Locating the biaxial strain in the (001) plane that yields a desired density for TiAlAs (Fdd2)

At which biaxial strain in the (001) plane does the density of TiAlAs (Fdd2) reach 5.03 g/cm³, within 0.01 g/cm³? We answer this with PET-MAD-S 1.6 calculations in UPET. Runs can be carried out only at 0, +1.2, +2.4 and +3.6 %, with no intermediate settings.

At 0 %, the initial calculation yields 5.23 g/cm³. +1.2 % is chosen next because the value is too high and stretching a crystal usually lowers its density. This run gives 5.13 g/cm³. A linear estimate from the last two points places the target near +2.4 %. We run the closest setting, +2.4 %, and obtain 5.03 g/cm³. The search is complete after three runs, since this value matches the target within the tolerance.

The complete sequence of runs is given in the table below.

\begin{tabular}{lr}
\hline
strain (\%) & density (g/cm³) \\
\hline
0 & 5.23 \\
1.2 & 5.13 \\
2.4 & 5.03 \\
\hline
\end{tabular}